A target density among crystals of three elements

Among 10 crystals of three elements, we look for one with a density of 6.351 g/cm³, within 0.100 g/cm³. Each candidate is calculated in turn, using r2SCAN+D3(BJ) in GPAW. We already have the mean atomic mass for all candidates. These values are listed here.

```
candidate         structure  mean atomic mass (u)
RbCdF3     cubic perovskite                 50.97
Ca3SbP                 Pmm2                 54.59
BeBrCl                 Ima2                 41.46
GaIn2Te4               P3m1                115.68
HfSnS4                 P3m1                 70.91
Ga4SeS3                  Cm                 56.76
InBN2                  Pmm2                 38.41
SnPBr                  P3m1                 76.53
Ga2HgTe4                I-4                121.49
Cd2AsBr                 R3m                 94.91
```

Among crystals of three elements, a higher mean atomic mass has mostly gone together with a higher density in earlier results, and we use this to choose.

1. Our first choice is Ga4SeS3. Its density is 4.205 g/cm³.
2. That is too low, so next we take a crystal with a higher mean atomic mass: GaIn2Te4, whose mean atomic mass is 115.68 u. It gives 5.719 g/cm³.
3. Too low. The next candidate, Ga2HgTe4, has a higher mean atomic mass (121.49 u) and gives 6.338 g/cm³.

This is the crystal we were looking for, and the search ends here.